Finding the number of layers that gives MgH2O2 (P-3m1) a chosen electron affinity

We look for the number of layers that brings the electron affinity of MgH2O2 (P-3m1) to 0.40 eV within 0.01 eV, calculating with PBE+D3 in SIESTA. Calculations are available only at the following settings: 1, 2, 3 and 5 layers.

A first calculation at 1 layer returns 0.55 eV. The value obtained at the extreme setting used first is too high. This leaves only the settings on one side to be examined, beginning with 3 layers, for which the calculation gives 0.35 eV.

With the target between the values at 1 layer and 3 layers, the next setting is 2 layers, which lies between them. The result is 0.40 eV. The deviation from the target is now within the tolerance. The search therefore ends after three runs.